**Screening of crystals of three elements for a prescribed effective electron mass**

Among 11 crystals of three elements, one with an effective electron mass of 0.49 mₑ within 0.04 mₑ is searched for. Each candidate is calculated in turn with PBE using ABINIT. For each candidate, the band gap from previous calculations is shown in the table below.

```json
[
  {"candidate": "NaSbO2 (C2/c)", "band gap (eV)": 1.5},
  {"candidate": "Al5GaAs6 (P3m1)", "band gap (eV)": 1.2},
  {"candidate": "Al5GaP6 (P3m1)", "band gap (eV)": 1.6},
  {"candidate": "RbClO4 (F-43m)", "band gap (eV)": 5.2},
  {"candidate": "GaIn3P4 (Cm)", "band gap (eV)": 0.5},
  {"candidate": "Al2GaN3 (P6_3mc)", "band gap (eV)": 3.0},
  {"candidate": "CsNbO3 (Amm2)", "band gap (eV)": 3.8},
  {"candidate": "LiGaS2 (R3m)", "band gap (eV)": 1.3},
  {"candidate": "SiSnC2 (R3m)", "band gap (eV)": 1.0},
  {"candidate": "ZrCoAs (half-Heusler)", "band gap (eV)": 1.2},
  {"candidate": "ZnCd3Se4 (Cm)", "band gap (eV)": 0.6}
]
```

Earlier results for crystals of three elements show that those with a larger band gap mostly have a larger effective electron mass. This is used to guide the choice of candidates.

First, LiGaS2 is calculated. Its effective electron mass is 0.38 mₑ. The result is too low. NaSbO2, whose band gap is larger at 1.5 eV, follows and gives 0.48 mₑ. This crystal is therefore the one that was sought, and the search ends.